To find the shear strain between [1-100] and [0001] at which GeBi4Te7 (P-3m1) has a band gap of 0.387 eV (within 0.004 eV), I ran rev-vdW-DF2 calculations in VASP 6.6.1. The set of possible settings is fixed: 0, +2.25, +4.5 and +6.75 %.

The first run, at 0 %, gives 0.395 eV. The opening run was at the limit of the settings and gave too high a value. All other settings are therefore on the same side, and +4.5 % came next. It returned 0.351 eV. The results at 0 % and +4.5 % fall on either side of the target, so +2.25 % was chosen between them. It gives 0.386 eV. That meets the target within the tolerance, and the search ends there. Interpolated, the exact target of 0.387 eV corresponds to about +2.00 %.